Setting the density of Sc2TaVAl2As2 (Pm) by pressure

Target: a density of 6.846 g/cm³, within 0.010 g/cm³, for Sc2TaVAl2As2 (Pm). Setting varied: pressure. Method: PBEsol in VASP. Calculations are available only at 0, 1.5, 3 and 6 GPa.

The first run, at 0 GPa, gives 6.545 g/cm³. The value so far is too low. Since pressure raises the density, the next run uses 3 GPa, which gives 6.701 g/cm³.

Drawing a straight line through the last two points puts the target near 5.8 GPa. At 6 GPa, the nearest available setting, the value is 6.845 g/cm³. That result meets the target of 6.846 g/cm³ within the tolerance. The search stops after three runs.

The complete list of runs, in the sequence they were carried out, is given here.

```
pressure (GPa)  density (g/cm³)
0                         6.545
3                         6.701
6                         6.845
```